At what pressure does the effective electron mass of SiGeO4 (P6_3) reach 0.90 mₑ, to within 0.03 mₑ? We answer this with calculations using PBEsol in SIESTA 5.4.2. The setting cannot be varied freely here, because results can be obtained at 0, 3, 6, 9 and 12 GPa and at no other values.

Our first run is made at 0 GPa, and it gives 1.24 mₑ.

The first run sat at the very edge of the available settings, and its value came out too high. That leaves only one direction in which to move, so the next run uses 3 GPa. The result is 1.02 mₑ.

Drawing a straight line through the last two results, we expect the target near 4.6 GPa. We therefore run at 6 GPa, the closest setting available, and obtain 0.88 mₑ.

The result lies within the tolerance, and the search for 0.90 mₑ is complete after three runs.